# A target minimum direct gap among crystals that contain phosphorus

Our search covers 9 crystals that contain phosphorus. The target is a minimum direct gap of 4.526 eV with a tolerance of 0.090 eV. Each step is one calculation with WC in GPAW. The crystal structures were relaxed beforehand with PBE, a different method from the one used for these values.

The mean atomic mass of every candidate is known beforehand and is shown below.

| candidate | structure | mean atomic mass (u) |
|---|---|---|
| GaPO4 | P3_121 | 27 |
| Ga2AsP | R3m | 61 |
| Ga8SbP7 | Cm | 56 |
| K4CdP2 | R-3m | 47 |
| AlIn2P3 | I-4m2 | 58 |
| KSbP2O8 | R-3 | 29 |
| Al6As5P | P31m | 47 |
| Ga3In2P5 | Imm2 | 59 |
| K3GaP2 | C2/c | 41 |

We can make use of earlier results for crystals that contain phosphorus. In those, the mean atomic mass and the minimum direct gap mostly move in opposite directions, so a higher mean atomic mass points to a smaller minimum direct gap.

The search opens with Ga2AsP, whose minimum direct gap turns out to be 0.671 eV.

The value is below the target. We therefore choose KSbP2O8, which has a lower mean atomic mass of 29 u, and obtain 2.916 eV.

Too low. To bring the value up, we move to a lower mean atomic mass. The next candidate is GaPO4 with 27 u, and it gives 4.492 eV.

This is within the tolerance of the target, so this crystal is the one we were looking for.